## Screening crystals that contain sulfur for a target minimum direct gap

Among 10 crystals that contain sulfur, the aim is a minimum direct gap of 1.277 eV (tolerance 0.050 eV). Candidates are calculated one by one using PBEsol in GPAW 26.7.0. The structures used here were obtained from an earlier relaxation with PBE. Known values of mean atomic mass for the candidates are as follows.

| candidate | structure | mean atomic mass (u) |
|---|---|---|
| Mg2ZnTe2S | P3m1 | 67 |
| NaLiNbVS6 | R3 | 37 |
| Ge2CSO | Cc | 41 |
| Mg2Cd4SeS5 | P3m1 | 61 |
| CdPb3Te3S | Pmm2 | 144 |
| Na2SO4 | Fddd | 20 |
| AgBS2 | I-42d | 46 |
| Sc2HgS4 | P-42m | 60 |
| In2HgS4 | P-42m | 80 |
| KAu3S2 | C2/m | 116 |

Earlier results for crystals that contain sulfur show that a higher mean atomic mass mostly goes with a smaller minimum direct gap, which guides the choice of candidates.

1. For Sc2HgS4, the first candidate, the minimum direct gap comes out as 1.567 eV.
2. Too high: the next candidate needs a higher mean atomic mass. Mg2ZnTe2S, at 67 u, yields 0.493 eV.
3. Since the value lies below the target, we choose Mg2Cd4SeS5, a crystal with a lower mean atomic mass (61 u). It returns 1.307 eV.

The search concludes with this crystal, which matches the target.